Identifying one of the crystals of space group P4/mmm with a specified elastic constant C13

The task is to find which of 13 crystals of space group P4/mmm has an elastic constant C13 of 94.27 GPa, within 5.00 GPa. The elastic constant C13 is calculated for one candidate at a time with SevenNet-0 in SevenNet.

For each candidate, the volume per atom is available from earlier work and is summarised here.

```
candidate,volume per atom (Å³)
CaNb2PbO6,13.50
BaSn2PbO6,14.38
CaCuSe2,23.20
SrHf2PbO6,14.27
Fe2SnPbO6,11.91
Sc3AlN4,10.81
BaSrRu2O6,13.02
LiInO,13.86
Fe2Co3Ni5,11.07
CaV2PbO6,11.82
Ba2Sn3PbO9,14.48
ZrTiN2,11.10
CsLaPb2O6,16.15
```

Previous results for crystals of space group P4/mmm point to an opposing tendency, namely that a larger volume per atom mostly accompanies a lower elastic constant C13. This informs the choice. The first calculation, for Fe2Co3Ni5, yielded 148.94 GPa. As the value is too high, the search moved to a larger volume per atom, choosing Ba2Sn3PbO9 (14.48 Å³). The calculation gave 83.42 GPa. The straight line through the two latest results met the target at a volume per atom of about 13.92 Å³, and LiInO, at 13.86 Å³, was the nearest candidate left. It gave 1.80 GPa. The rule of thumb did not hold for LiInO, whose result lies further from the target. The volume per atom alone is not decisive, so the search proceeds. As the value is too low, the search moved to a smaller volume per atom, choosing ZrTiN2 (11.10 Å³). The calculation gave 125.43 GPa. A linear estimate from the last two results placed the target at a volume per atom of about 11.80 Å³. The nearest candidate left was CaV2PbO6 (11.82 Å³), which gave 140.69 GPa. Against expectation, CaV2PbO6 gave a result further from the target. The volume per atom does not account for everything, and the search goes on. As the value is too high, the search moved to a larger volume per atom, choosing CaNb2PbO6 (13.50 Å³). The calculation gave 92.67 GPa. With a result of 92.67 GPa, CaNb2PbO6 lies within the tolerance. In total, six runs were needed.